Adjusting the share of Ti replaced by Hf to set the lattice parameter a of Ti3Co3SiGe2 (P-6)

We determine, through calculations with PBEsol in the unnamed plane-wave code, the share of Ti replaced by Hf at which the lattice parameter a of Ti3Co3SiGe2 (P-6) equals 6.265 Å within 0.010 Å. Because the runs could be performed only at 0, 33.3, 66.7 and 100 %, the search for the wanted value is restricted to these settings.

A first calculation at 0 % gives 6.032 Å. With the first run at a limit of the range and its value too low, the search could move in one direction only. It turned next to 66.7 %, and the result was 6.200 Å.

The straight line through the two latest points crosses the target at about 93 %, and the nearest available setting, 100 %, yields 6.262 Å. This lies within the tolerance, so the search ends here.

Taken together, the runs form the sequence shown in the table below, from first to last.

| share replaced (%) | a (Å) |
|---|---|
| 0 | 6.032 |
| 66.7 | 6.200 |
| 100 | 6.262 |